The task is to bring the formation energy of Y2PCl3 (P4/mmm) to -1.628 eV/atom, within 0.020 eV/atom, by changing the share of Cl replaced by Br. Each run is a PBEsol calculation in Quantum ESPRESSO. The choice is limited to 0, 33.3, 66.7 and 100 %. A run at a setting in between is not possible.

Our first calculation is at 33.3 %. It yields -1.733 eV/atom. This is too low. One run does not show which way to go, so we try 100 %. It gives -1.575 eV/atom. Fit a straight line to the last two points. It predicts the target at about 78 %. So we try 66.7 %, which gives -1.672 eV/atom. The search ends without a match. The settings 66.7 % and 100 % are next to each other, and -1.628 eV/atom lies between their results. Both miss the tolerance. 66.7 % comes closest, at -1.672 eV/atom. Linear interpolation between the two gives about 82 %.